We look for the biaxial strain in the (111) plane at which the density of states near the Fermi level of V3Si (Pm-3n) equals 1.36 states/eV per atom, allowing a tolerance of 0.01 states/eV per atom. The answer comes from calculations with PBE in GPAW. The data set covers the settings -3, -2, -1 and 0 % and no others.

The first run, at −3 %, gives 1.32 states/eV per atom. Run one used an extreme setting and fell short of the target. With only one direction left to try, −2 % came next and gave 1.39 states/eV per atom. The target of 1.36 states/eV per atom lies between the results for −3 % and −2 %, which are neighbouring settings, but neither result is within the tolerance. The closer of the two is −2 %, at 1.39 states/eV per atom. A straight line between the two results reaches the target at about −2.4 %.